Finding the pressure that gives H3C4S2NO (P-1) a chosen band gap

We want the band gap of H3C4S2NO (P-1) to come to 1.553 eV, give or take 0.030 eV, by changing the pressure. Each run is a calculation with HSE06+D3 in VASP 6.6.1. Only the following settings are available for runs: 0, 1.5, 3 and 6 GPa.

At 0 GPa, the starting point, the result is 1.990 eV.
The result at the extreme setting exceeds the target, which leaves settings on a single side. Of these, 3 GPa is the next to run, and it returns 1.562 eV.
Since this is within the tolerance, the search is finished after two runs.